Our task is to find, among 9 crystals of space group P2_1 that contain germanium, a crystal whose formation energy is −0.097 eV/atom, within 0.010 eV/atom. We use PBE in SIESTA and calculate one candidate after another. Here is the mean atomic mass of each candidate, which is already known:

```
candidate  mean atomic mass (u)
FePtGe2                    99.0
Ni4Si3Ge                   49.0
SiGe4Sn                    72.9
Ir2SiGe                   121.3
Co2SiGe                    54.6
NiRuGe2                    76.3
NiRuSiGe                   65.1
Mg2SiGeN4                  25.7
Ru2SiGe                    75.7
```

Earlier results for crystals of space group P2_1 that contain germanium show that those with a higher mean atomic mass mostly have a higher formation energy. We use this to guide our choice. Our first candidate, Ni4Si3Ge, gives −0.422 eV/atom. Too low. So we look for a higher mean atomic mass and choose NiRuGe2, at 76.3 u. Its result is −0.209 eV/atom. With a straight line through the last two results, the target should be at a mean atomic mass of about 90.7 u. Nearest to that among the rest is FePtGe2, at 99.0 u, which gives −0.093 eV/atom. So this is the crystal we were looking for, and the search stops here after three runs.